The aim was to identify the pressure at which Ni2CuSn (F-43m) has a mean nearest-neighbour distance of 2.5684 Å, within 0.0020 Å. To this end, PBE calculations were carried out with VASP 6.6.1. Runs can be performed only at the settings 0, 2, 4, 6 and 8 GPa, and no intermediate values are accessible.

A first run at 0 GPa gave 2.6001 Å.

The value obtained so far was too high. Since pressure usually brings the atoms closer together, the search moved to 2 GPa, which gave 2.5885 Å.

From a straight line through the two most recent points, the target is expected at about 5.5 GPa. The run at 6 GPa, the nearest available setting, yielded 2.5676 Å.

This is within the tolerance, and the search was therefore ended.